The target is a strain normal to the plane of 2.87 % for Co2Ni2RuSi10 (R-3m), within 0.30 %. To find the biaxial strain in the (0001) plane that gives it, runs with SevenNet-0 in SevenNet 0.13.0 were made. Runs are restricted to -2, -1, +1 and +2 %, and no intermediate settings can be computed.

At -1 %, the first run gives 1.42 %.
Because a crystal that is stretched in a plane usually gets thinner across it, a value that is too low calls for a move toward -2 %. The run there gives 2.78 %.
Since the result falls within the tolerance of the target, the search ends.